### Among crystals that contain nitrogen, a crystal with the wanted density

Which of these 10 crystals that contain nitrogen has a density of 6.2 g/cm³, to within 0.1 g/cm³? We work through them one at a time with HSE06 in VASP 6.6.1.

The table below lists the mean atomic mass of each candidate, which is already known.

| candidate | structure | mean atomic mass (u) |
|---|---|---|
| SrCa2AsN | P4/mmm | 51 |
| HfZnN2 | I4_1/amd | 68 |
| Si3N4 | P6_3/m | 20 |
| CaHfN2 | P4/nmm | 62 |
| SrCa2SbN | P4/mmm | 61 |
| B4AsN3 | P-43m | 20 |
| Ga2B3N5 | Cm | 24 |
| AlIn2Si3C3N3 | P31m | 35 |
| AlBN2 | R3m | 16 |
| InBN2 | R3m | 38 |

A useful guide for crystals that contain nitrogen: in earlier results, a higher mean atomic mass mostly came with a higher density. We choose candidates with this in mind.

The first candidate is AlBN2. Its density comes out as 3.4 g/cm³.

Since we fell short, we look for a higher mean atomic mass. InBN2, at 38 u, gives 6.1 g/cm³.

The result lies within the tolerance, so this crystal is the one we wanted.